Here the aim is to adjust the strain along [110] under uniaxial stress until the density of BaSrHf2O6 (P4/mmm) comes within 0.006 g/cm³ of 7.823 g/cm³. Each run is a calculation with r2SCAN in GPAW. The calculations can be carried out only at the following settings: -1, 0, +1 and +2 %.

Our starting point is 0 %, which gives 7.861 g/cm³. The current value is too high. From physics we expect the following: stretching a crystal usually lowers its density. Following this, we continue with +1 % and obtain 7.822 g/cm³. With this result the target is met within the tolerance. In total the search required two runs. If we interpolate between the results, we find that exactly 7.823 g/cm³ would be obtained at approximately +0.97 %.